**Finding a crystal with a given minimum direct gap among crystals that contain rubidium**

Among 12 crystals that contain rubidium, we look for a minimum direct gap of 6.5 eV within 0.2 eV. Candidates are run one after another with PBE+D3(BJ) in VASP 6.6.1. Structural relaxation was done separately, with PBEsol.

Known values of mean atomic mass for all candidates:

| candidate | structure | mean atomic mass (u) |
|---|---|---|
| RbLiF2 | C2/c | 32.60 |
| Rb2S3 | Cmc2_1 | 53.42 |
| RbCOF3 | P2_1/c | 28.41 |
| RbPb2I5 | I4/mcm | 141.80 |
| CsRbPb2Br6 | P4/mmm | 111.22 |
| RbSeCF3 | P2_1/c | 38.91 |
| CsRbPb2I6 | P4/mmm | 139.42 |
| CsRbCl2 | P4/mmm | 72.32 |
| CsRbPb2Cl6 | P4/mmm | 84.55 |
| Rb2CdCl4 | I4/mmm | 60.74 |
| RbGeI2Br | Cm | 98.36 |
| CsRbPb2F6 | P4/mmm | 74.68 |

Guiding the search is a trend seen earlier in crystals that contain rubidium, whose members with a higher mean atomic mass mostly show a smaller minimum direct gap.

For RbGeI2Br, the first candidate, the result is 0.8 eV. Since the result falls short, the next pick has a lower mean atomic mass: RbLiF2 at 32.60 u, yielding 6.5 eV. The search is therefore over: this crystal meets 6.5 eV.